Which of 8 crystals of four elements has a maximum zone-centre phonon frequency without LO shift of 299.22 cm⁻¹, within 10.00 cm⁻¹, is examined here with PET-OMat-S+D3(BJ) in UPET, the maximum zone-centre phonon frequency without LO shift being calculated for one candidate at a time.

For each candidate, the volume per atom obtained in earlier calculations is given in the table below.

\begin{tabular}{lr}
\hline
candidate & volume per atom (Å³) \\
\hline
Sc6AlInN8 (Pmmm) & 11.1 \\
K3LiCr2O8 (P-3m1) & 14.8 \\
Cs2BiAsO4 (C2) & 23.3 \\
ZrHfSe3S (Cm) & 23.7 \\
Zn3BeSeS3 (R3m) & 18.7 \\
GaIn3Se2S2 (P3m1) & 26.6 \\
Al2PBrCl2 (P2/m) & 26.2 \\
Mg5TeSe2S2 (R3m) & 25.6 \\
\hline
\end{tabular}

Among crystals of four elements, a larger volume per atom has been found in earlier results to go mostly with a lower maximum zone-centre phonon frequency without LO shift, and the selection was guided accordingly.

1. For Zn3BeSeS3, the first crystal calculated, the maximum zone-centre phonon frequency without LO shift comes out as 502.05 cm⁻¹.
2. This result is too high, so a crystal with a larger volume per atom is taken next: ZrHfSe3S, with a volume per atom of 23.7 Å³. It gives 293.62 cm⁻¹.

This crystal meets the target within the tolerance and is thus the one being looked for.